Here we search 10 crystals of space group Pmm2 for a formation energy of -1.021 eV/atom, allowing 0.100 eV/atom either way. Every calculation is an r2SCAN run in VASP 6.6.1, made for one candidate before moving on.

Earlier calculations have provided the mean nearest-neighbour distance for every candidate. These are collected in the following table.

```
candidate,mean nearest-neighbour distance (Å)
LiNb2AlO6,1.85
Mg2ZnCdHg2Te6,2.78
HfTiNb2N4,2.18
TaNb3N4,2.22
MgHf2Nb,3.01
GaAg6Sb,2.88
Sr2HfTiO6,2.10
ScPb2BiO6,2.12
MgCdSeS,2.51
Zn4Te2SeS,2.46
```

Among crystals of space group Pmm2, a larger mean nearest-neighbour distance has mostly gone with a higher formation energy in earlier results, and this guides which candidate to try. The first candidate is ScPb2BiO6, whose formation energy comes out at -1.768 eV/atom. The result is below the target. The next candidate should have a larger mean nearest-neighbour distance, and Zn4Te2SeS, at 2.46 Å, gives -0.694 eV/atom. To bring the value down, we move to TaNb3N4, whose mean nearest-neighbour distance of 2.22 Å is smaller. Its result is -1.376 eV/atom. After three runs, the position is as follows. The search rule and the values already obtained place the wanted mean nearest-neighbour distance between 2.22 Å and 2.46 Å, yet no remaining candidate lies within those limits. The nearest we came was Zn4Te2SeS, with -0.694 eV/atom.